At which share of Al replaced by Ga does the lattice parameter a of Al2InN3 (Cmc2_1) reach 9.8735 Å, within 0.0090 Å? Calculations with SevenNet-0 in SevenNet answer this. Calculations are available only at the following settings: 0, 25, 50, 75 and 100 %.

We start at 0 % and obtain 9.8340 Å. Since the first run already sat at one end of the range of settings and its value was too low, the remaining candidates all lie on one side of it. Of these, 50 % comes next, and it gives 9.9282 Å. If we draw a straight line through the last two results, it meets the target near 21 %. We run at 25 %, the closest setting available, and obtain 9.8790 Å. This is within the tolerance of the target, so the search ends here.